It is to be found which of 12 crystals of space group I-4m2 reaches a minimum optical phonon frequency of 147.21 cm⁻¹ to within 5.00 cm⁻¹. For this, r2SCAN calculations in the unnamed plane-wave code are run on one candidate at a time.

The bulk modulus of each candidate, as known from earlier calculations, is listed in the following table.

```
candidate  bulk modulus (GPa)
Si2Ge3Sn                 72.7
AlCuRu2                 225.4
CdHg4S5                  58.9
Si4Ge5Sn                 77.2
SrVNiAs2                 70.0
LaTaSi2O8               198.0
Ti2Mo2CN                195.4
AlCuPt2                 209.0
ZnCd2Se2S                58.7
ZrPtRuSi2               206.7
Cd2HgSe2S                53.9
Si4SnC5                 206.2
```

The selection is guided by a trend seen in earlier results for crystals of space group I-4m2: where the bulk modulus is higher, the minimum optical phonon frequency is mostly higher as well.

A first calculation was made for ZrPtRuSi2, giving 105.87 cm⁻¹.

The value is too low. The search moves to a higher bulk modulus. For AlCuRu2, with 225.4 GPa, the result is 148.71 cm⁻¹.

This crystal is therefore taken to be the one sought, and the search is concluded after two runs.